# Locating a crystal of specified maximum zone-centre phonon frequency without LO shift among crystals of space group Imm2

Among 11 crystals of space group Imm2, one is sought whose maximum zone-centre phonon frequency without LO shift lies within 10 cm⁻¹ of 334 cm⁻¹. The maximum zone-centre phonon frequency without LO shift is obtained candidate by candidate from PET-OMAD-S+D3(BJ) calculations in UPET. Earlier calculations give the bulk modulus of every candidate, as set out in the following table.

```
candidate   bulk modulus (GPa)
Al6GaAs6P                 74.0
ZnHg2Te3                  48.3
AlGaInP3                  80.3
Al2In5As6N                70.1
Al3SbAsP                  70.6
AlIn2SbAs2                57.0
GaIn2AsN2                110.5
GaIn2Sb3                  47.0
In3SbAsP                  56.6
WMo3S8                    82.0
Ga5As3P2                  74.6
```

Earlier results for crystals of space group Imm2 show that those with a higher bulk modulus mostly have a higher maximum zone-centre phonon frequency without LO shift. This guides the choice of candidate.

Starting with Al2In5As6N, one obtains 401 cm⁻¹.

The result exceeds the target. The next candidate is therefore AlIn2SbAs2, whose bulk modulus is lower at 57.0 GPa, and it yields 337 cm⁻¹.

This crystal meets the target within the tolerance and is the one sought, found after two runs.